Our search covers 12 crystals of space group P-6m2. The target is a Fermi velocity of 4.1 ×10⁵ m/s with a tolerance of 0.2 ×10⁵ m/s. Each step is one calculation with PW91 in FLEUR MaX-R8.1. These results rest on structures relaxed with PBEsol, which is another method than the one used here. The table below gives the mean atomic mass of each candidate, which is known in advance.

```
candidate	mean atomic mass (u)
TiMoN2	43.0
V2CN	32.0
InAu2Bi	179.4
CuAgN	61.8
HfVN2	64.4
TaVCN	64.5
Ti2CN	30.4
ZrWN2	75.8
Co2SO	41.5
ZrCrN2	42.8
NbMoN2	54.2
CuPd2Sb	99.5
```

A trend from earlier results guides the choice. Among crystals of space group P-6m2, those whose mean atomic mass is higher mostly have a Fermi velocity that is higher.

We begin with CuPd2Sb. Its Fermi velocity comes out as 6.6 ×10⁵ m/s. Too high. To bring the value down, we move to a lower mean atomic mass. The next candidate is NbMoN2 with 54.2 u, and it gives 4.0 ×10⁵ m/s. We are now within the tolerance, so this is the crystal the search was meant to find.